To locate the biaxial strain in the (0001) plane at which TaN (WC type) attains a maximum zone-centre phonon frequency without LO shift of 490 cm⁻¹ within 3 cm⁻¹, we performed PBE calculations in VASP at several settings. Runs are available at -1.5, 0, +1.5 and +3 % and at no other setting.

The first run, at 0 %, gives 528 cm⁻¹.

Because the value is too high and the direction of the change is not yet known, a second calculation is carried out at +1.5 %, giving 510 cm⁻¹.

The linear estimate from the last two runs places the target at roughly +3.2 %, so the next run is made at +3 %, the nearest setting available. It gives 490 cm⁻¹.

The result therefore agrees with the target of 490 cm⁻¹ within the tolerance, and no further runs are needed.